The question is which of 12 crystals of space group Cm has a density of 6.53 g/cm³, within 0.10 g/cm³. We calculate the density with LDA in CP2K, one candidate at a time.

The following table lists the mean atomic mass of each candidate, known before the search.

```
candidate,mean atomic mass (u)
Ge2Bi2Te3Se2,123
GaInAsP,73
BiSb3Te3SeS2,110
Si4GeSnPbC5,48
GaInSbAs,95
Si5Ge2Sn,51
SiGe9Sn2,77
BiSbI,153
Al5InSb4As2,74
Sb4Te5Se,120
Al3Ga2As2P3,46
Al2In2BAs5,67
```

Earlier results for crystals of space group Cm show that those with a higher mean atomic mass mostly have a higher density. We use this to guide the choice of candidates.

The first candidate is BiSbI, and its density comes out as 7.41 g/cm³. The target lies lower, so we went to a crystal with a lower mean atomic mass: Ge2Bi2Te3Se2, at 123 u, which gives 7.02 g/cm³. From a linear estimate through the last two points, the target corresponds to a mean atomic mass near 85 u. The closest candidate left is SiGe9Sn2, at 77 u, which yields 5.45 g/cm³. A linear estimate from the two most recent results gives a mean atomic mass of about 109 u. The nearest remaining crystal is BiSb3Te3SeS2, with 110 u, and it gives 6.56 g/cm³. This is within the tolerance, so this crystal is the one sought.